This search looked for a crystal among 13 crystals of four elements whose effective hole mass was 3.05 mₑ to within 0.10 mₑ. Each candidate was calculated separately with LDA in VASP. Before these calculations, the structures had been relaxed with PBE+D3(BJ). Earlier calculations had already given minimum direct gap for every candidate. These values are listed below.

```
candidate          minimum direct gap (eV)
Ca2CdSnF8 (P4mm)                       3.1
BiSb3Te3S3 (Cm)                        0.4
ZrGePb2O6 (Pmm2)                       2.1
WMoSe3S (Pmn2_1)                       1.1
PtSn2SeS5 (P3m1)                       1.2
Ca2CdSnCl8 (P4mm)                      2.2
NaBiAsBr (R3m)                         0.9
WMoSe3S (Cm)                           1.3
Sb4Se3SI4 (Pm)                         1.3
LuTlAsCl (R3m)                         2.1
WMoSeS3 (P3m1)                         1.1
WMoTe2S2 (Cm)                          1.2
CuBiAsCl (R3m)                         0.6
```

In earlier results for crystals of four elements, a larger effective hole mass was mostly found where the minimum direct gap was larger. This trend guided the search.

Starting with CuBiAsCl, the result was 0.66 mₑ. Since the last result fell short of the target, ZrGePb2O6 was tried next, as its minimum direct gap of 2.1 eV was larger. It gave 0.52 mₑ. ZrGePb2O6 went against the expected trend, moving the result away from the target. Since minimum direct gap did not account for this alone, the search continued. To bring the value up toward the target, Ca2CdSnF8 was taken next for its larger minimum direct gap of 3.1 eV. The result was 3.32 mₑ. The result was above the target, so the next candidate had a smaller minimum direct gap. This was Ca2CdSnCl8 (2.2 eV), which gave 3.04 mₑ. The tolerance was met with this crystal, and the search ended.